Biaxial strain in the (0001) plane required for a chosen mean nearest-neighbour distance in Ti2AlW2C3 (P3m1)

At what biaxial strain in the (0001) plane does the mean nearest-neighbour distance of Ti2AlW2C3 (P3m1) reach 2.2224 Å, within 0.0006 Å? We answer this with PET-OMat-S calculations in UPET. The settings open to us are limited to 0, +0.5, +1 and +1.5 %.

At +1 % the result is 2.2260 Å. Stretching a crystal usually moves its atoms apart, as is well established. With the value too high, the search moves to +0.5 % and obtains 2.2222 Å. This is close enough to 2.2224 Å, and the search ends after two runs.